### Matching a wanted volume per atom within crystals of three elements

The task is to find which of 9 crystals of three elements reaches a volume per atom of 33.51 Å³ ±0.60 Å³. Candidates are run one by one with MACE-MPA-0+D3(BJ) in MACE 0.3.16.

The mean atomic mass is already known for each candidate:

```
candidate         mean atomic mass (u)
AlInAs2 (P-4m2)                     73
TiSiC2 (P6_3mc)                     25
KBiS2 (P4/mmm)                      78
Al2Ga3As5 (R3m)                     64
SiPbO4 (Pmn2_1)                     50
NaAlSe2 (I-42d)                     52
ZnSiN2 (Pna2_1)                     30
Cd3SeS2 (P-3m1)                     80
Rb2SnBr6 (Fm-3m)                    85
```

Going by past results for crystals of three elements, those with a higher mean atomic mass mostly show a larger volume per atom, and the candidate is chosen accordingly. I started with NaAlSe2. Its volume per atom comes out as 24.83 Å³. As the value fell short of the target, KBiS2, whose mean atomic mass is higher at 78 u, was calculated next and gave 24.73 Å³. KBiS2 breaks the rule of thumb and moves away from the target. The mean atomic mass isn't everything. As the value fell short of the target, Rb2SnBr6, whose mean atomic mass is higher at 85 u, was calculated next and gave 33.72 Å³. This crystal fits, so the search stops.